Search for a target band gap among crystals that contain sulfur

We search 11 crystals that contain sulfur for a band gap of 3.5 eV, allowing a tolerance of 0.1 eV. Each candidate is treated individually with the unnamed code at the HSE06 level. The geometries used here were obtained from an earlier relaxation with r2SCAN. The mean atomic mass of each candidate, already known, is listed below.

| candidate | structure | mean atomic mass (u) |
|---|---|---|
| Hg4Te2SeS | P4/mmm | 146 |
| PbSeS | P4/mbm | 106 |
| CuInS2 | I-42d | 61 |
| Hg2TeS | R3m | 140 |
| HfSnS4 | I-4 | 71 |
| Si2Sn2Se7S | P1 | 73 |
| Zn2AlAgSO3 | Cm | 43 |
| Zr4HfS10 | Immm | 58 |
| CuCSN | R3m | 30 |
| ScCuS2 | I-42d | 43 |
| GaAgSnS4 | I-4 | 61 |

Earlier results for crystals that contain sulfur show that those with a higher mean atomic mass mostly have a smaller band gap. This tendency guides the choice of candidates. For the first candidate, GaAgSnS4, the calculation yields 2.6 eV. The value lies below the target. The next candidate, CuCSN, has a lower mean atomic mass of 30 u and gives 3.4 eV. Accordingly, this is the crystal in question, and the search ends here.